Goal: find, among 12 films with (11-20) faces, a crystal whose surface energy is 1.651 J/m² give or take 0.050 J/m². Method: SevenNet-l3i5+D3(BJ), code: SevenNet 0.13.0, one crystal per run. Earlier calculations give the mean nearest-neighbour distance for each candidate, as listed below.

```
candidate         crystal structure    film  mean nearest-neighbour distance (Å)
ScZnInO4(11-20)                 R3m   3.4 Å                                1.974
CuScO2(11-20)              P6_3/mmc   8.0 Å                                1.885
BeCdHgTe3(11-20)               P3m1   6.7 Å                                2.600
Zn4Se3S(11-20)                  R3m   9.8 Å                                2.377
InGaZnO4(11-20)                 R3m   8.3 Å                                1.960
LaYO3(11-20)                   P3m1   3.8 Å                                2.187
WN2(11-20)                    P-6m2   7.2 Å                                1.589
ScAlO3(11-20)                   R3m   6.4 Å                                1.876
Sc2O3(11-20)                    R3m   8.5 Å                                2.003
YAlO3(11-20)                   R-3c   7.9 Å                                1.939
MgZnSe2(11-20)                  R3m  10.2 Å                                2.456
ZnCd2Te3(11-20)                P3m1   9.2 Å                                2.705
```

A useful guide for films with (11-20) faces: in earlier results, a larger mean nearest-neighbour distance mostly came with a lower surface energy. We choose candidates with this in mind.

First up is Sc2O3(11-20), with a result of 1.041 J/m².

To bring the value up we choose a smaller mean nearest-neighbour distance: WN2(11-20) has 1.589 Å and gives 2.924 J/m².

The linear estimate says a mean nearest-neighbour distance of about 1.869 Å. We pick ScAlO3(11-20), whose mean nearest-neighbour distance of 1.876 Å is the closest available, and obtain 1.665 J/m².

The result lies within the tolerance, so this crystal is the one we wanted.